At which pressure does the volume per atom of LaLuAl2O6 (P4/mmm) reach 10.109 Å³, within 0.030 Å³? This is answered here by calculations with r2SCAN in VASP. For reference, the available settings are 0, 3, 6 and 12 GPa, and no others.

At 0 GPa, the first calculation yields 10.310 Å³. The current value is too high. From physics, pressure lowers the volume per atom, so the search steps to 6 GPa. This gives 10.048 Å³. The results at 0 GPa and 6 GPa fall on either side of the target. A run at 3 GPa, in between, gives 10.175 Å³. No setting meets the target of 10.109 Å³. The neighbouring settings 3 GPa and 6 GPa give results on either side of it, and both fall outside the tolerance. Of these, 6 GPa comes closest at 10.048 Å³. Interpolating linearly, the target would be reached at about 4.6 GPa.